Screening crystals of space group Immm for one particular formation energy

Here are 11 crystals of space group Immm. We want one whose formation energy comes to -1.10 eV/atom, within 0.06 eV/atom. Candidates are calculated one after another with rev-vdW-DF2 in CP2K 2026.2.

The following table shows the volume per atom of each candidate. These values come from earlier calculations.

```
candidate  volume per atom (Å³)
ZrHf4N5                    11.6
Cd3Se2S                    22.5
ZrTi2N3                    10.5
YSc2N3                     12.5
ZrHf4C5                    12.5
YGa2N3                     11.6
TaPd2                      15.7
Zn3Se2S                    18.4
VPt2                       14.5
YAl2N3                     10.8
Hf2TaC3                    11.9
```

The choice of candidates draws on a trend seen in crystals of space group Immm. There, a larger volume per atom mostly goes with a higher formation energy.

The search opens with YAl2N3. Its formation energy is -1.37 eV/atom. That is too low, so the next candidate should have a larger volume per atom. The choice is ZrHf4C5, whose volume per atom is 12.5 Å³. It gives -1.12 eV/atom. That result is close enough to the target of -1.10 eV/atom. The search ends with this crystal.